We go through 11 crystals that contain iodine one at a time, computing the shear modulus with PET-OMat-S in UPET, until one lands within 1.00 GPa of 14.49 GPa.

The mean nearest-neighbour distances of the candidates come from earlier calculations and are listed below.

\begin{tabular}{lrr}
\hline
candidate & structure & mean nearest-neighbour distance (Å) \\
\hline
CsBaI3 & cubic perovskite & 3.677 \\
MnCdPI & P3m1 & 2.727 \\
Mn2PI & P-6m2 & 2.578 \\
AgI & zinc blende & 2.870 \\
KScI2N2 & P4/mbm & 2.347 \\
Cs2InAuI6 & P4/mmm & 3.197 \\
SrCaAsI & Pmm2 & 2.963 \\
Ni2PI & P-6m2 & 2.455 \\
MgVPI & P4/mmm & 2.727 \\
NaGeI3 & P2\_1/m & 2.861 \\
Ti4P2IBr & P-6m2 & 2.569 \\
\hline
\end{tabular}

Among crystals that contain iodine, a larger mean nearest-neighbour distance mostly goes with a lower shear modulus, according to earlier results. The search uses this to pick candidates.

The calculation for SrCaAsI, our first pick, gives 3.41 GPa. Since the value is too low, we try MnCdPI, which has a smaller mean nearest-neighbour distance (2.727 Å). Result: 5.91 GPa. Below target, so a smaller mean nearest-neighbour distance is next: Ti4P2IBr (2.569 Å) gives 57.40 GPa. The result lies above the target. Next is Mn2PI, whose mean nearest-neighbour distance is larger (2.578 Å), and it yields 14.64 GPa. The result meets the target of 14.49 GPa, so this crystal is the answer.